Among 14 films that contain titanium, we looked for a crystal whose density of states near the Fermi level came to 0.85 states/eV per atom, to within 0.04 states/eV per atom, running PBEsol in GPAW 26.7.0 for one candidate at a time.

Earlier calculations had already given us the mean nearest-neighbour distance of all the candidates. They are listed here.

```
candidate,crystal structure,film,mean nearest-neighbour distance (Å)
Ti2AlGa(110),Pmmm,9.2 Å,2.7481
TiNb4AlC2(11-20),P-6m2,4.6 Å,2.2468
TiSiGe(001),P2/c,4.3 Å,2.5099
TiCu(11-20),WC type,5.3 Å,2.4632
TiTa2C3(10-10),P-3m1,8.1 Å,2.0558
Ti2Mo3(100),–,"13 Å, Ti at the surface",2.5787
Ti2HgSn(110),Pmmm,7.3 Å,2.8430
TiNbO4(100),–,"10 Å, O at the surface",1.9140
Ti2ZnSi(110),Pmmm,8.9 Å,2.6187
ZrTiSi2Ge2(100),C2,4.4 Å,2.5364
TiMoC(11-20),P3m1,7.5 Å,2.0429
TiAl3(100),I4/mmm,3.8 Å,2.6906
TiGe2(010),–,"11 Å, Ge at the surface",2.5942
ZrTiSi4(001),C2/m,14.4 Å,2.5008
```

Earlier results for films that contain titanium showed that those with a larger mean nearest-neighbour distance mostly had a higher density of states near the Fermi level. We used that to guide the choice.

The search began with ZrTiSi4(001), at 0.25 states/eV per atom.

The value was too low. Next came Ti2HgSn(110), a crystal with a larger mean nearest-neighbour distance (2.8430 Å), and it gave 1.33 states/eV per atom.

Joining the last two results with a straight line, we put the target at a mean nearest-neighbour distance of roughly 2.6909 Å. We took TiAl3(100), the closest one left at 2.6906 Å, and got 1.06 states/eV per atom.

A straight line through the last two results put the target at a mean nearest-neighbour distance of about 2.5721 Å. Of the crystals left, Ti2Mo3(100) came nearest, with 2.5787 Å, and it gave 1.16 states/eV per atom.

The result for Ti2Mo3(100) moved away from the target, against the rule of thumb, so mean nearest-neighbour distance was not all that mattered. We went on with the search. With the result above the target, we chose TiSiGe(001), which had a smaller mean nearest-neighbour distance at 2.5099 Å, and got 0.81 states/eV per atom.

That matched 0.85 states/eV per atom, which made this the crystal we had been after.